We search for the biaxial strain in the (001) plane that brings the volume per atom of Ge2SiN4 (Cc) to 10.48 Å³, allowing 0.02 Å³, using PBEsol in VASP. We can run the calculation at -1.5, -0.75, 0, +0.75 and +1.5 %, but not at any other setting.

The first run, at 0 %, gives 10.70 Å³.

So far the result is too high. It is known that stretching a crystal usually gives it more volume. This points to -1.5 % as the next setting, which yields 10.48 Å³.

The result is close enough to 10.48 Å³, and no further runs are needed.